Screening crystals of space group Pmm2 by formation energy

The task is to find, among 14 crystals of space group Pmm2, one whose formation energy is -1.693 eV/atom within 0.100 eV/atom. The formation energy comes from PBEsol calculations in VASP, run for one candidate at a time. Here is the mean nearest-neighbour distance of each candidate, taken from earlier calculations:

| candidate | mean nearest-neighbour distance (Å) |
|---|---|
| ZrTi3V2N6 | 2.08 |
| ZrNb2MoO8 | 2.08 |
| Ba2TiSnO6 | 2.13 |
| GaIn3As3P | 2.52 |
| PdPtTeO | 2.25 |
| InNi3Pd3Sn | 2.50 |
| LaAlAsP | 2.61 |
| Ga2In2Bi3As | 2.70 |
| Al4As3P | 2.42 |
| Si3GeC4 | 1.89 |
| HfTiZn2Cd2Pd2 | 2.73 |
| Mg5Cd3 | 3.02 |
| SrHfTiPbO6 | 2.06 |
| SrTi2PbO6 | 2.03 |

Among crystals of space group Pmm2, a larger mean nearest-neighbour distance has mostly gone with a higher formation energy in earlier results, so the next candidate is chosen accordingly.

The first candidate is Mg5Cd3, with a formation energy of -0.066 eV/atom.

Too high. The next candidate is LaAlAsP, whose mean nearest-neighbour distance is smaller at 2.61 Å, and it gives -0.637 eV/atom.

To bring the value down, the next candidate has a smaller mean nearest-neighbour distance: Al4As3P (2.42 Å). The result is -0.465 eV/atom.

This run on Al4As3P did not follow the expected trend, so the mean nearest-neighbour distance is not the only thing that counts. The search continues. To bring the value down, the next candidate has a smaller mean nearest-neighbour distance: ZrTi3V2N6 (2.08 Å). The result is -1.653 eV/atom.

This is close enough to -1.693 eV/atom, and the search ends here after four runs.